## Value of biaxial strain in the (001) plane giving a required minimum optical phonon frequency for SnSiO4 (Cmmm)

Which biaxial strain in the (001) plane gives SnSiO4 (Cmmm) a minimum optical phonon frequency of 139 cm⁻¹, within 1 cm⁻¹? This is determined with PBE in VASP 6.6.1. The settings open to calculation are -1.5, -0.75, 0, +0.75 and +1.5 %, and no others.

The search starts at 0 %, with a result of 142 cm⁻¹. Too high, with no direction known from one run. A second run at -0.75 % yields 138 cm⁻¹. The result is within the tolerance, and the search stops. Exactly 139 cm⁻¹ lies at about -0.562 %, by interpolation between runs.